The Fermi velocity of InSn (Cmme) depends on the pressure. Using r2SCAN in the unnamed plane-wave code, we search for the setting that brings it to 11.117 ×10⁵ m/s, within 0.007 ×10⁵ m/s. The setup permits calculations at 0, 0.5, 1 and 1.5 GPa, and no other values can be chosen.

A first calculation is made at 1.5 GPa. The result is 11.169 ×10⁵ m/s.

An initial value above the target, obtained at the limit of the range, left settings on only one side to try. Next was 1 GPa: 11.121 ×10⁵ m/s. This agrees with the target of 11.117 ×10⁵ m/s within the tolerance, which concludes the search after two runs.